The question is at which strain along [100] under uniaxial stress the mean nearest-neighbour distance of NiGe (Pnma) comes to 2.331 Å to within 0.001 Å. It is answered by calculations with PBEsol in VASP 6.6.1. No setting other than 0, +0.8, +1.6 and +2.4 % can be used in the runs.

Run 1, at 0 %, gives 2.324 Å. The current result is too low. It is known that stretching a crystal usually moves its atoms apart, so the search moves to +1.6 %, where the value is 2.329 Å.

Drawing a straight line through the two latest results puts the target near +2.24 %, so the next run is at +2.4 %. It gives 2.332 Å. This is within the tolerance, and the search ends.